## Finding the thickness of a film with (11-20) faces that gives NbW2CN2 (P-6m2) a target density of states near the Fermi level

The question here is at which thickness of a film with (11-20) faces the density of states near the Fermi level of NbW2CN2 (P-6m2) reaches 0.46 states/eV per atom, within 0.01 states/eV per atom, and we answer it with PBE calculations in CP2K 2026.2. These calculations start from structures that had already been relaxed with LDA. Runs are only possible at the following settings: 4.3, 5.8, 7.2 and 8.7 Å.

The first run, at 5.8 Å, gives 0.49 states/eV per atom. Since the value is too high and one point alone gives no direction, we try 4.3 Å next, which yields 0.71 states/eV per atom. That was the wrong direction. Going back to the other side, at 7.2 Å, gives 0.46 states/eV per atom. This meets the tolerance, and the search is finished.